At which thickness of a film with (001) faces does the mean nearest-neighbour distance of YAs (rock salt) reach 2.8798 Å, within 0.0009 Å? To answer this, calculations with PBE in GPAW 26.7.0 are run at several settings. In answering it, we can draw only on calculations at 8.7, 11.7, 14.6 and 17.5 Å, the settings at which runs are possible.

The first run, at 8.7 Å, gives 2.8622 Å. With the first setting at the end of the range giving a value that is too low, there is only one direction left in which to look. The search therefore continues with 11.7 Å, which yields 2.8679 Å. That step was in the right direction but too small, and a run further along at 14.6 Å yields 2.8729 Å. The last step went the right way but not far enough, so the next run is at 17.5 Å, further on. It gives 2.8795 Å. This meets the target of 2.8798 Å within the tolerance, and so the search is finished.